### Search among crystals that contain aluminium for a given estimated Vickers hardness

Among 14 crystals that contain aluminium, one with an estimated Vickers hardness of 12.6 GPa, within 0.6 GPa, is to be found. Candidates are calculated one at a time with r2SCAN in VASP.

Values of formation energy from earlier calculations are given for each candidate in the table below.

<table>
<tr><th>candidate</th><th>structure</th><th>formation energy (eV/atom)</th></tr>
<tr><td>Al3P2N</td><td>P3m1</td><td>-0.733</td></tr>
<tr><td>AlIn2Sb3</td><td>C222_1</td><td>-0.246</td></tr>
<tr><td>Al3GaSbAs3</td><td>Pm</td><td>-0.477</td></tr>
<tr><td>Al3SbAsP</td><td>Imm2</td><td>-0.491</td></tr>
<tr><td>Al3InP4</td><td>P-43m</td><td>-0.642</td></tr>
<tr><td>Al3AsP2</td><td>I-4m2</td><td>-0.703</td></tr>
<tr><td>InAlN2</td><td>Pmc2_1</td><td>-0.870</td></tr>
<tr><td>InAlSb2</td><td>R3m</td><td>-0.235</td></tr>
<tr><td>Al2InSb3</td><td>Imm2</td><td>-0.251</td></tr>
<tr><td>AlB2PN2</td><td>P3m1</td><td>-0.728</td></tr>
<tr><td>AlIn4As5</td><td>I-4m2</td><td>-0.429</td></tr>
<tr><td>GaAlN2</td><td>P3m1</td><td>-1.177</td></tr>
<tr><td>Al4GaSb2As3</td><td>I-4m2</td><td>-0.443</td></tr>
<tr><td>GaAlSb2</td><td>R3m</td><td>-0.242</td></tr>
</table>

The choice was guided by earlier results for crystals that contain aluminium: where the formation energy is higher, the estimated Vickers hardness is mostly lower.

The first candidate is Al2InSb3, with an estimated Vickers hardness of 4.4 GPa. Since the last value falls short of the target, a candidate with a lower formation energy is chosen. Al3InP4 (-0.642 eV/atom) gives 7.1 GPa. Below target, so the next candidate has a lower formation energy: InAlN2 at -0.870 eV/atom, giving 13.0 GPa. This crystal is the one sought, and the search ends.